Goal: find the strain along [001] under uniaxial stress at which GaInN2 (P-4m2) has an elastic constant C33 of 214.2 GPa within 1.0 GPa, using PBEsol calculations in Quantum ESPRESSO. At settings other than -2.4, -1.2, 0, +1.2 and +2.4 %, no runs can be done.

The search begins at 0 %, with a result of 220.3 GPa. Since the value is too high and a single run cannot tell the direction, -2.4 % is tried next, giving 206.0 GPa. Following a straight line through the last two runs leads to about -1.0 %. At -1.2 %, nearest to that, the result is 213.9 GPa. This falls within the tolerance, so the search for 214.2 GPa ends with three runs.